**Screening crystals that contain silicon by mean nearest-neighbour distance**

Among 13 crystals that contain silicon, we look for a crystal whose mean nearest-neighbour distance equals 1.68 Å within 0.04 Å. Each candidate is calculated in turn with PW91 in SIESTA.

We list the known mean atomic mass of all candidates below.

| candidate | mean atomic mass (u) |
|---|---|
| CoNiSi2 (Pmn2_1) | 43 |
| Si2CO6 (C222) | 18 |
| SiC (wurtzite) | 20 |
| Ni2SiGe (P2_1/m) | 55 |
| Co2RuSi6 (Immm) | 43 |
| YNi2Si2 (I4/mmm) | 52 |
| MgSiO3 (R-3) | 20 |
| SiO2 (P6_222) | 20 |
| PtIr3Si2Ge2 (Pm) | 122 |
| Si2GeCO8 (C2) | 22 |
| Si2Ge (P3m1) | 43 |
| Si2GeSnO8 (C2) | 31 |
| Co2PtSi6 (Immm) | 53 |

Earlier results for crystals that contain silicon show that those with a higher mean atomic mass mostly have a larger mean nearest-neighbour distance, and this trend guides the choice among the candidates. A first calculation for PtIr3Si2Ge2 gives 2.45 Å. To bring the value down, we select Ni2SiGe, whose mean atomic mass of 55 u is lower, and obtain 2.33 Å. Being above the target, this points to a crystal with a lower mean atomic mass, and Si2CO6, at 18 u, yields 1.50 Å. A linear estimate from the last two points suggests a mean atomic mass near 26 u. The closest remaining candidate is Si2GeCO8, at 22 u, giving 1.56 Å. Being below the target, this points to a crystal with a higher mean atomic mass, and Si2GeSnO8, at 31 u, yields 1.69 Å. With this result, the search finds the crystal that matches the target of 1.68 Å.